The aim is to find the pressure at which the maximum zone-centre phonon frequency without LO shift of BP (wurtzite) reaches 824.9 cm⁻¹, within 1.0 cm⁻¹. Calculations with LDA in GPAW answer this. The search is restricted to 0, 1.5, 3 and 6 GPa, since runs are possible at these settings alone.

The first run, at 0 GPa, gives 818.3 cm⁻¹. The first run was made at an extreme setting. Its result was too low. This left only the settings on one side as candidates. The next choice was 1.5 GPa, which gave 825.2 cm⁻¹. With this result, the target of 824.9 cm⁻¹ is met within the tolerance. The search is complete.